Task: find the biaxial strain in the (100) plane at which the in-plane stress of Al4Ga3As6P (Cm) reaches -1.35 GPa, within 0.30 GPa. Calculations with PET-MAD-S 1.6 in UPET 0.3.1. Runs are available only at -2, -1, +1 and +2 %.

Initial setting +2 %, result 2.87 GPa. +1 % was chosen next because more stretching needs more tensile stress and the value so far is too high. It gives 1.47 GPa. A line through the last two results gives about -1.0 %. Nearest setting is -1 %, result -1.56 GPa. This is within the tolerance around the target of -1.35 GPa, so the search ends here after three runs.

The runs so far are listed below in chronological order.

```
strain (%)  in-plane stress (GPa)
2                            2.87
1                            1.47
-1                          -1.56
```